Biaxial strain in the (001) plane needed for a chosen minimum optical phonon frequency in GaAlAs2 (P-4m2)

For GaAlAs2 (P-4m2), we look for the biaxial strain in the (001) plane that brings the minimum optical phonon frequency to 54 cm⁻¹, to within 1 cm⁻¹, using GFN1-xTB calculations in tblite 0.8.0. Runs can be done only at -2, -1, 0, +1 and +2 %, and at no other settings.

Run one is at −2 % and comes out at 51 cm⁻¹.

Run one used an extreme setting, and its value was too low. That leaves settings on one side only, and −1 % comes next, giving 54 cm⁻¹. That falls within tolerance, which finishes the search in two runs.